Task: among 9 crystals of four elements, find one with a shear modulus of 31 GPa, within 3 GPa. Each candidate is calculated separately with PBEsol in VASP. From earlier calculations, the formation energy is already known for each candidate:

```
candidate  structure  formation energy (eV/atom)
Sc2AlInO6         R3                     −2.9767
ZnAlSbTe         R3m                     −0.2483
ZrSnSe2S2         C2                     −0.6500
MgZn4CdO6         P3                     −1.6105
Al3NiRhIr       P4mm                     −0.8954
Zn3CdSe3S        R3m                     −0.6522
Na3CaYSe4      P-43m                     −1.2267
SrCaNb2O6      Fm-3m                     −2.9185
HfBN2Cl        I-4m2                     −1.2551
```

For crystals of four elements, the formation energy and the shear modulus mostly move in opposite directions in earlier results, with a higher formation energy going with a lower shear modulus. The choice below follows this. As a first candidate, SrCaNb2O6 gives 77 GPa. The result is too high, so the search moves to a higher formation energy. For MgZn4CdO6, with −1.6105 eV/atom, the value is 36 GPa. From a linear estimate based on the last two results, the target lies near a formation energy of −1.4510 eV/atom. We take HfBN2Cl (−1.2551 eV/atom) and get 32 GPa. That is within the tolerance, so this crystal is the answer, found after three runs.